**Matching a set maximum zone-centre phonon frequency without LO shift within a group of crystals of space group P6_3/mmc that contain nitrogen**

A maximum zone-centre phonon frequency without LO shift of 722 cm⁻¹, within 10 cm⁻¹, is sought among 9 crystals of space group P6_3/mmc that contain nitrogen. Candidates are calculated one after another with MACE-MPA-0 in MACE 0.3.16. The volume per atom of every candidate is known from earlier calculations. It is listed in the following table.

```
candidate  volume per atom (Å³)
ZnMoN2                     10.2
TaMoN2                     10.4
VBeN2                       7.6
BeReN2                      8.3
Hf2InN                     16.8
SrCuN                      15.5
CrBeN2                      7.3
MoN                         9.9
Hf4AlN3                    13.6
```

Earlier results for crystals of space group P6_3/mmc that contain nitrogen show that those with a larger volume per atom mostly have a lower maximum zone-centre phonon frequency without LO shift. This trend guided the choice of candidates.

The search begins with TaMoN2, which gives 523 cm⁻¹. This lies below the target. A smaller volume per atom is needed. CrBeN2 has 7.3 Å³ and gives 716 cm⁻¹. This crystal is therefore the one sought.